**Density across crystals that contain oxygen: a search for a target value**

We search among 13 crystals that contain oxygen for one with a density of 7.01 g/cm³ within 0.10 g/cm³, computing one candidate at a time with MACE-MPA-0 in MACE 0.3.16. The mean atomic mass is already known for every candidate. The table lists it:

<table>
<tr><th>candidate</th><th>mean atomic mass (u)</th></tr>
<tr><td>Ca2AlRuO6 (Fm-3m)</td><td>30.4</td></tr>
<tr><td>YAlO3 (C2/m)</td><td>32.8</td></tr>
<tr><td>BaCaZr2O6 (Imm2)</td><td>45.6</td></tr>
<tr><td>RbNa2BO3 (Pmmn)</td><td>27.2</td></tr>
<tr><td>TiFeO3 (R3c)</td><td>30.3</td></tr>
<tr><td>MgZn4CdO6 (Cmmm)</td><td>41.2</td></tr>
<tr><td>BaZrSeO2 (P4/mmm)</td><td>67.9</td></tr>
<tr><td>ZnIn4CuO8 (F-43m)</td><td>51.2</td></tr>
<tr><td>Cd3SO2 (P-3m1)</td><td>66.9</td></tr>
<tr><td>Y3Al4InO12 (R3)</td><td>34.1</td></tr>
<tr><td>NaLaPb2O6 (I-42m)</td><td>67.2</td></tr>
<tr><td>HfPbSO2 (Pmm2)</td><td>89.9</td></tr>
<tr><td>KHgO (C2/m)</td><td>85.2</td></tr>
</table>

The choice follows a trend seen in earlier results for crystals that contain oxygen. Those with a higher mean atomic mass mostly also have a higher density. For NaLaPb2O6, the first candidate, we obtain a density of 7.47 g/cm³. To lower the result, we pick ZnIn4CuO8, whose mean atomic mass is lower at 51.2 u. The calculation gives 6.43 g/cm³. A straight line through the last two results puts the target at a mean atomic mass of about 60.1 u. Among the remaining candidates Cd3SO2 comes nearest (66.9 u), and it gives 7.02 g/cm³. This crystal matches the target of 7.01 g/cm³, and the search stops after three runs.